Calculations with PBE, carried out in the unnamed code, are used to find the shear strain between [100] and [001] that brings the Fermi velocity of TaAlRu2 (P4/mmm) to 4.50 ×10⁵ m/s, within 0.01 ×10⁵ m/s. Of all possible settings, only 0, +1.8, +3.6 and +5.4 % are covered by calculations.

At 0 %, the starting point, the result is 4.53 ×10⁵ m/s. Too high a value at the very first setting, which lies at one end of the range, leaves settings on one side only. Of these, +3.6 % is tried next and gives 4.43 ×10⁵ m/s. Drawing a straight line through the two latest results puts the target near +1.1 %. At +1.8 %, the nearest setting, the result is 4.50 ×10⁵ m/s. The search is complete after three runs, since the result lies within the tolerance.